Calculations with PBE in the unnamed plane-wave code are used to find the pressure at which MgZn2O3 (P-3m1) attains a minimum optical phonon frequency of 124.37 cm⁻¹, to within 1.00 cm⁻¹. Runs can be carried out at 0, 3, 6, 9 and 12 GPa, and at no other setting.

The search begins at 0 GPa, where the result is 108.77 cm⁻¹.

The value from the first run, made at the end of the available range, is too low. The search accordingly moves to the settings that remain on one side, beginning with 6 GPa, which gives 119.34 cm⁻¹.

The last two runs, joined by a straight line, point to roughly 8.9 GPa. At 9 GPa, the closest setting that can be used, the result is 124.03 cm⁻¹.

This satisfies the tolerance, which concludes the search.